Matching a target density within crystals that contain tellurium

Target: a density of 8.378 g/cm³, within 0.200 g/cm³, among 16 crystals that contain tellurium. Candidates are computed in turn with PBE in VASP 6.6.1. The table gives the known mean atomic mass for every candidate.

\begin{tabular}{lrr}
\hline
candidate & structure & mean atomic mass (u) \\
\hline
GaInTe3 & P6mm & 113.47 \\
WTe3 & ReO3 type & 141.66 \\
Mg2Te3O & P6/mmm & 74.57 \\
BeTe6 & R-3 & 110.66 \\
ZnBe2Te2O & I4/mmm & 59.10 \\
MoTe2 & R-3m & 117.05 \\
SnTe & P4\_2/mmc & 123.16 \\
GeSbTe3 & Pmmm & 115.44 \\
TeSe3 & ReO3 type & 91.13 \\
ScInTeSe & P6\_3mc & 91.59 \\
MgZn3Te4 & P4/mmm & 91.36 \\
CdPdTe6 & R-3 & 123.05 \\
PtMoTe3 & P4mm & 134.77 \\
Sb2Te4O & C2/m & 109.99 \\
Cd3Te5 & P-4m2 & 121.90 \\
Bi3Te2S & P31m & 152.37 \\
\hline
\end{tabular}

Among crystals that contain tellurium, those whose mean atomic mass is higher have mostly shown a higher density in earlier results. The search uses this as a guide.

SnTe comes first. Its density is 4.715 g/cm³. The result is too low. Next comes Bi3Te2S, whose mean atomic mass is higher (152.37 u). It gives 8.378 g/cm³. This crystal is the one the search was looking for.